## Picking one of the crystals that contain tantalum by its volume per atom

The task is to find, among 9 crystals that contain tantalum, a crystal whose volume per atom is 17.37 Å³ to within 0.20 Å³. Each candidate is calculated in turn with optB88-vdW, using VASP 6.6.1. For each candidate we already know the mean atomic mass, as listed below.

```
candidate,structure,mean atomic mass (u)
TaAl3,Cmmm,65
HfTaC2,R-3m,96
TaVH,Cm,78
Hf2Ta3C5,R-3m,96
Ta3Ir,Pm-3n,184
TaW2Mo,Heusler,161
TiTaW2,Pmmm,149
TaNbRu2,P4/mmm,119
Ta3B2C,Amm2,96
```

We can guide the search with a trend seen in earlier results for crystals that contain tantalum: where the mean atomic mass is higher, the volume per atom is mostly larger as well. As a first candidate we take TiTaW2, which gives 16.52 Å³. Because the value is below the target, we look for a higher mean atomic mass and take TaW2Mo (161 u). Its result is 16.47 Å³. Contrary to the rule of thumb, TaW2Mo takes us further from the target. Clearly the mean atomic mass does not decide everything, and the search goes on. Since we are below the target, the next candidate should have a higher mean atomic mass. We choose Ta3Ir, whose mean atomic mass is 184 u, and get 17.23 Å³. With this result the search is over, because this crystal is the one being sought.